At which pressure does the lattice parameter c of NbP (I4_1md) come to 11.2364 Å, to within 0.0070 Å? This is answered here by PBEsol calculations using GPAW. Only the settings 0, 2, 4 and 6 GPa can be used for runs.

Starting at 6 GPa, the calculation yields 11.1469 Å. Because pressure usually shortens the lattice parameters, a value that is too low indicates on which side the search should continue. Accordingly, 2 GPa is tried next, and 11.2373 Å is obtained. With this result inside the tolerance, the search is complete after two runs. Interpolation between the calculated points places exactly 11.2364 Å at roughly 2.04 GPa.